# The strain along [11-20] under uniaxial stress that gives SiC (P6_3mc) a chosen transverse strain

For SiC (P6_3mc), the transverse strain depends on strain along [11-20] under uniaxial stress. The aim is a value of −0.128 %, within 0.020 %. The calculations are done with LAK in VASP. The settings at which a calculation may be performed are restricted to -2, -1, +1 and +2 %.

The first run is at −1 %. It gives 0.119 %.

So far the result was too high. It is known that a crystal that is stretched in one direction usually shrinks across it. That pointed to +1 % as the next setting. The run gave −0.119 %. The target is −0.128 %, and this is within the tolerance. We stop here.